The question was at which pressure the band gap of AlP (zinc blende) came to 2.94 eV, within 0.01 eV. This was answered by PBE0 calculations in VASP. Structures used here came from an earlier relaxation with PBEsol. Only the settings 0, 1.5, 3 and 4.5 GPa were available for runs.

Started at 0 GPa. Result: 3.00 eV.

The result of the first run, made at an end of the range of settings, was too high. That left only the settings on one side. 1.5 GPa was tried next and gave 2.97 eV.

Fitting a straight line to the last two runs gave about 3.0 GPa. The closest setting on hand, 3 GPa, was run next and gave 2.94 eV.

The search ended here, since the result was inside the tolerance. Total: three runs.